Using r2SCAN+rVV10 in VASP, we searched for the biaxial strain in the (0001) plane giving a mean nearest-neighbour distance of 1.881 Å for MgSO (R3m), to within 0.001 Å. The search was limited to the settings for which runs were possible, namely -0.8, 0, +0.8 and +1.6 %.

Starting at 0 %, we obtained 1.876 Å.

+0.8 % came next and gave 1.881 Å. It was chosen because the value had been too low and stretching a crystal usually moves its atoms apart.

That result lay close enough to the target of 1.881 Å, so no further runs were made.